Target: ionisation energy of 5.24 eV, tolerance 0.03 eV, among 12 films that contain phosphorus. Ionisation energy is computed per candidate, using PBE in VASP 6.6.1.

Mean nearest-neighbour distance of the candidates, from earlier calculations:

| candidate | crystal structure | film | mean nearest-neighbour distance (Å) |
|---|---|---|---|
| GaIn2P3(100) | I-4m2 | 4.1 Å | 2.4233 |
| AlGa2As2P(010) | Imm2 | 4.0 Å | 2.3696 |
| Ga5SbP4(100) | Imm2 | 8.0 Å | 2.3909 |
| BP(110) | zinc blende | 6.4 Å | 1.9157 |
| Al5AsP4(11-20) | R3m | 7.8 Å | 2.3580 |
| Al2InAs2P(100) | Imm2 | 8.2 Å | 2.4472 |
| AlGa2P2N(010) | Cm | 3.7 Å | 2.0028 |
| AlIn2AsP2(100) | Imm2 | 8.3 Å | 2.4493 |
| GaIn2As2P(100) | Imm2 | 6.3 Å | 2.4907 |
| In2PN(11-20) | P3m1 | 9.7 Å | 2.2483 |
| SrCd2P2(0001) | P-3m1 | 7.3 Å | 2.7105 |
| Al2SbP(010) | Cm | 6.2 Å | 2.4423 |

Guide for the selection: in earlier results for films that contain phosphorus, mean nearest-neighbour distances and ionisation energies mostly move in opposite directions.

Al5AsP4(11-20) is run first and gives 5.65 eV.

Result too high. Next candidate GaIn2As2P(100), mean nearest-neighbour distance 2.4907 Å, larger than before. Result 4.99 eV.

The last two points, joined by a straight line, reach the target at mean nearest-neighbour distance ≈ 2.4404 Å. Next Al2SbP(010) (2.4423 Å): 5.23 eV.

This crystal meets the target within tolerance. The search stops here.